### Selection of a crystal by volume per atom from crystals of space group C2/c that contain oxygen

We sought, among 9 crystals of space group C2/c that contain oxygen, a crystal with a volume per atom of 12.13 Å³ to within 0.10 Å³. Candidates were calculated one after another with PBE+U using VASP 6.6.1.

Below, each candidate is listed together with its known mean atomic mass.

| candidate | mean atomic mass (u) |
|---|---|
| VCu2AgO4 | 44 |
| CrBiO2F2 | 55 |
| CaMnGe2O6 | 34 |
| SrVGeO5 | 36 |
| Li4VMnO6 | 19 |
| RbGdW2O8 | 62 |
| Na4Mn3Ag2O6 | 38 |
| Ba3VAlO6 | 53 |
| VAgGe2O6 | 40 |

For crystals of space group C2/c that contain oxygen, earlier results indicate that the volume per atom is mostly larger where the mean atomic mass is higher. The search made use of this relation.

The search started with VCu2AgO4, whose volume per atom comes out as 13.75 Å³. With the value above the target, the search moved to CaMnGe2O6, a crystal with a lower mean atomic mass (34 u), which gives 12.92 Å³. Fitting a straight line to the last two points, the target corresponds to a mean atomic mass near 24 u. Li4VMnO6, at 19 u, is the nearest candidate left and yields 8.80 Å³. With the target set at 12.13 Å³, the search did not yield a matching crystal. The rule applied throughout, together with the results obtained, constrains the mean atomic mass of the wanted crystal to lie between 19 u and 34 u. None of the candidates not yet examined falls in this window, and the best approximation remains CaMnGe2O6, with 12.92 Å³.